Calculations with PBEsol in VASP 6.6.1 serve to find the share of P replaced by As at which the longitudinal speed of sound of Al2In2SbP3 (Amm2) equals 5.00 km/s within 0.05 km/s. Calculations are available only at 0, 33.3, 66.7 and 100 %.

At 33.3 %, the first run yields 4.90 km/s. The value falls short of the target, and the way to go is not yet known. A run at 100 % gives 4.49 km/s. The last step led away from the target, and the run at 0 %, on the other side, yields 5.15 km/s. Between the neighbouring settings 0 % and 33.3 % the value passes through the target of 5.00 km/s, but neither result is within the tolerance. Of the two, 33.3 % comes closest, with 4.90 km/s. Interpolating linearly, the target would be reached near 20 %.